## Searching crystals that contain phosphorus for a target volume per atom

This search asks which of 13 crystals that contain phosphorus has a volume per atom of 22.320 Å³ to within 0.200 Å³. Candidates are calculated one by one with GFN1-xTB, using tblite.

The known mean atomic mass of each candidate is given in the following table.

```
candidate            mean atomic mass (u)
Al3BAs2P2 (P3m1)                       38
In5As2P3 (C2)                          82
Ga6In2BiAs6P (Imm2)                    84
AlGa3P4 (Cm)                           45
AlGa2As2P (Pm)                         58
AlGa4SbAsP3 (Cm)                       60
GaIn5As5P (P3m1)                       87
Al2Ga3As4P (Cm)                        59
Al3Ga3AsP5 (P1)                        43
AlGaInP3 (Pc)                          51
Ga2InAs2P (P3m1)                       73
Al5GaAs3P3 (P3m1)                      44
Ga3SbP4 (R3m)                          57
```

For crystals that contain phosphorus, earlier results suggest that the mean atomic mass and the volume per atom tend to rise together. That helps in choosing which candidate to try.

1. The search begins with AlGa4SbAsP3. Its calculated volume per atom is 23.429 Å³.
2. Since the value is too high, we move to AlGaInP3, which has a lower mean atomic mass (51 u). The result is 23.093 Å³.
3. The result is above the target. Next is AlGa3P4, with a lower mean atomic mass of 45 u, which gives 22.206 Å³.

The search ends here, since this crystal is the one sought.